The question is: what thickness of a film with (001) faces brings the band gap of MgTa2O6 (P4_2/mnm) to 4.692 eV, to within 0.002 eV? The calculations use HSE06@PBE in GPAW 26.7.0. The crystal structures were relaxed beforehand with a different method, PBEsol. Runs can be done at 4.6, 9.2, 13.8 and 18.4 Å, and at no other setting.

We start at 18.4 Å. The result is 4.698 eV. The result of the first run, made at the edge of the range of settings, was above the target. This leaves settings on one side only. Of these, 13.8 Å is run next, with the result 4.692 eV. This lies within the tolerance around the target, and the search is complete after two runs.